Screening crystals that contain selenium for a wanted density

Search over 10 crystals that contain selenium for a density of 4.66 g/cm³ within 0.10 g/cm³. Method: PET-OMat-S in UPET, one candidate per run. Known mean atomic mass of each candidate:

```
candidate	structure	mean atomic mass (u)
KCrSe2	R-3m	62
Mg3TeSe2	P-3m1	60
Co2SbAsSe2	P2_1	79
Cd3TeSeS	P3m1	96
Li2CdSiSe4	I-4	59
Na4Sb4Se7S	R3m	73
Cd6TeSe2S3	P31m	88
Mg5CdSe6	Cm	59
Sn2Pb2Te3Se	I4/mmm	139
CdPb2SeS2	P3m1	112
```

Guide: for crystals that contain selenium, earlier results show a higher density mostly where the mean atomic mass is higher.

Cd6TeSe2S3 comes first and yields 5.05 g/cm³. Too high. Next is Co2SbAsSe2, whose mean atomic mass is lower (79 u). Result: 7.62 g/cm³. Against the rule of thumb, Co2SbAsSe2 lands further from the target. Mean atomic mass alone does not decide, and the search goes on. To come down, the search turns to a lower mean atomic mass: Mg5CdSe6 (mean atomic mass 59 u) yields 3.57 g/cm³. The last two results, joined by a straight line, point to a mean atomic mass near 64 u. KCrSe2, at 62 u, comes nearest and gives 4.31 g/cm³. Too low. Next is Na4Sb4Se7S, whose mean atomic mass is higher (73 u). Result: 4.63 g/cm³. The result meets 4.66 g/cm³ within the tolerance, and this crystal is the one looked for.